Out of 14 films that contain cobalt, we want the one with a density of states near the Fermi level of 0.843 states/eV per atom, within 0.040 states/eV per atom. Candidates are calculated in turn with PBEsol, using VASP. Here is the mean nearest-neighbour distance of each candidate, as found in earlier calculations.

| candidate | crystal structure | film | mean nearest-neighbour distance (Å) |
|---|---|---|---|
| CoNiPd(110) | I4mm | 9.2 Å | 2.42 |
| Al4Co2NiPt(110) | P4/mmm | 4.0 Å | 2.47 |
| FeCoNi(0001) | – | 12 Å, Fe at the surface | 2.45 |
| MnCoMoB4(001) | – | 12 Å, Mn at the surface | 1.94 |
| Mn2CoNiP2(100) | Pmn2_1 | 3.4 Å | 2.26 |
| AlCoNi(11-20) | P3m1 | 3.9 Å | 2.36 |
| CoNiPt(100) | P4/nmm | 3.9 Å | 2.38 |
| CoCuSi2(100) | Pmn2_1 | 10.2 Å | 2.25 |
| CoNiSi4(101) | P4/mmm | 12.3 Å | 2.28 |
| ZnCoTe2(10-10) | P-3m1 | 10.9 Å | 2.58 |
| CoNiB2(100) | Pmn2_1 | 5.9 Å | 1.91 |
| FeCoB(010) | Ima2 | 10.0 Å | 2.04 |
| ZrCo2Si2(100) | I4/mmm | 3.7 Å | 2.30 |
| CoRh(11-20) | R-3m | 6.5 Å | 2.46 |

In earlier results for films that contain cobalt, the density of states near the Fermi level was mostly higher where the mean nearest-neighbour distance was larger. This tells us which candidate to try next.

For MnCoMoB4(001), the first candidate, the density of states near the Fermi level is 0.417 states/eV per atom. The result falls short, so we pick FeCoB(010), whose mean nearest-neighbour distance is larger at 2.04 Å. We get 0.859 states/eV per atom. That is close enough to 0.843 states/eV per atom. This crystal is the answer, and the search took two runs.